The task is to locate the biaxial strain in the (0001) plane for which the density of SiO2 (P3_121) equals 2.661 g/cm³, with a tolerance of 0.007 g/cm³. All runs use BKS in LAMMPS 22 Jul 2025. Because the runs were restricted to -1, 0, +1 and +2 %, intermediate settings are not considered here.

For the first run, at 0 %, the value obtained is 2.615 g/cm³. As the result is too low and stretching a crystal usually lowers its density, the search moves to −1 %. That run gives 2.660 g/cm³. That value is acceptable, and the search is complete.